## Films with (110) faces with a target maximum atomic spin moment: a computational search

A crystal with a maximum atomic spin moment of 3.00 μB within 0.10 μB is sought among 13 films with (110) faces. The calculations, performed one candidate at a time, employ PBE in SIESTA. The crystal structures were relaxed beforehand with PBEsol. The density of states near the Fermi level of each candidate, known from earlier calculations, is listed below.

```
candidate      crystal structure                    film  DOS within 0.2 eV of the Fermi level (states/eV per atom)
MnCoNiPt(110)               Pmm2                   8.5 Å                                                        1.0
Mn2ZnNi(110)              P4/mmm                   8.2 Å                                                        0.6
NiAg(110)              CsCl type                  12.7 Å                                                        1.4
CoPt(110)                 P4/mmm                   9.4 Å                                                        1.4
Fe2NiRu(110)              P4/mmm                   4.2 Å                                                        1.5
Ni2Cu3(110)               I4/mmm                   3.5 Å                                                        1.2
Mn2AuIr(110)              P4/mmm                   5.9 Å                                                        0.9
Fe2PdPt(110)                Pmmm                   4.3 Å                                                        0.8
AlCo2Pt(110)                Pmmm                   6.4 Å                                                        1.2
AlFe2Co(110)              P4/mmm                   7.7 Å                                                        1.0
MnAl2Co(110)              P4/mmm                   7.9 Å                                                        0.8
Ni3Pd(110)                     –  8 Å, Pd at the surface                                                        1.7
NiAuPd2(110)                   –  8 Å, Au at the surface                                                        1.3
```

Earlier results for films with (110) faces show that those with a higher density of states near the Fermi level mostly have a smaller maximum atomic spin moment. This tendency guides the choice of candidates.

Calculation of the maximum atomic spin moment of NiAuPd2(110), the first candidate, gives 0.84 μB.

This result is too low, so a crystal with a lower density of states near the Fermi level is chosen next: Fe2PdPt(110), with a density of states near the Fermi level of 0.8 states/eV per atom. It gives 3.06 μB.

This crystal is therefore the one sought, and the search ends after two runs.